### Adjusting biaxial strain in the (001) plane to obtain a given density for ZrHfGe2O8 (I-4)

The question is at which biaxial strain in the (001) plane the density of ZrHfGe2O8 (I-4) reaches 6.905 g/cm³, within 0.010 g/cm³. I answer it with SevenNet-l3i5+D3(BJ) calculations in SevenNet 0.13.0. I can run the calculations only at the following settings: 0, +1, +2 and +3 %.

I begin with a run at 0 % and obtain 7.129 g/cm³.

The last run left the value too high. Given that stretching a crystal usually lowers its density, the next setting should be +1 %. With it I get 7.054 g/cm³.

The linear estimate from the last two runs is about +3.0 %. The closest setting is +3 %. It gives 6.905 g/cm³.

This is within the tolerance, so I stop here.

The following table records each of the runs above, in the order in which they were made.

| strain (%) | density (g/cm³) |
|---|---|
| 0 | 7.129 |
| 1 | 7.054 |
| 3 | 6.905 |